Target: a density of 2.7 g/cm³, within 0.3 g/cm³, among 10 crystals that contain aluminium. Each candidate is calculated separately with PBEsol in GPAW 26.7.0. Known mean atomic mass of the candidates:

```
candidate	mean atomic mass (u)
AlInAsP (Pm)	61.92
AlNiCuPt (F-43m)	86.08
Ca2LiAl (Heusler)	28.52
AlCo3 (Fm-3m)	50.95
Li2AlAuAs2 (R3m)	64.61
Al2PN (R3m)	24.74
AlGa2Bi3 (I-4m2)	132.23
Ta3Nb3Al2 (R32)	109.44
Zr3Al3PdRh2 (P-62m)	74.10
Al2In2SeS5 (C2)	52.29
```

In earlier results for crystals that contain aluminium, mean atomic mass and density mostly rise together, with a higher mean atomic mass corresponding to a higher density. Candidates are chosen accordingly. The search begins with AlNiCuPt, for which the calculated density is 11.2 g/cm³. The value is above the target. The next candidate, Al2PN, has a lower mean atomic mass (24.74 u) and gives 2.7 g/cm³. This meets the target within the tolerance, and the search among the crystals ends here.